This section asks which of 15 crystals of space group Pm-3m reaches a density of states near the Fermi level of 0.84 states/eV per atom, to within 0.06 states/eV per atom. Candidates are calculated one by one with r2SCAN in the unnamed plane-wave code. The table below lists the mean nearest-neighbour distance for each candidate. The values come from earlier calculations.

\begin{tabular}{lr}
\hline
candidate & mean nearest-neighbour distance (Å) \\
\hline
Ba3ZnO & 2.955 \\
Pr3GaC & 2.725 \\
Zr4CN3 & 2.308 \\
ZrIn3N4 & 2.342 \\
Zr3HfCN3 & 2.301 \\
Ti3AlGe & 2.518 \\
Sc3InB & 2.535 \\
LuRu3C & 2.223 \\
Zr3HfC4 & 2.347 \\
In4Se3S & 2.908 \\
Hf4O & 2.433 \\
Ti4O & 2.245 \\
HfTi3CN3 & 2.171 \\
Mg3InC & 2.418 \\
YSc3N & 2.515 \\
\hline
\end{tabular}

Earlier results for crystals of space group Pm-3m show that those with a larger mean nearest-neighbour distance mostly have a higher density of states near the Fermi level. This guides the choice of candidates.

1. The first candidate, HfTi3CN3, gives 0.34 states/eV per atom.
2. Being below the target, this calls for a candidate with a larger mean nearest-neighbour distance. ZrIn3N4, at 2.342 Å, gives 0.27 states/eV per atom.
3. The result for ZrIn3N4 moved away from the target, against the rule of thumb. The mean nearest-neighbour distance is therefore not all that counts. Since the result is too low, Ti3AlGe is chosen next for its larger mean nearest-neighbour distance of 2.518 Å. It yields 0.87 states/eV per atom.

The result meets the target of 0.84 states/eV per atom within the tolerance. This crystal is the one sought, and the search ends after three runs.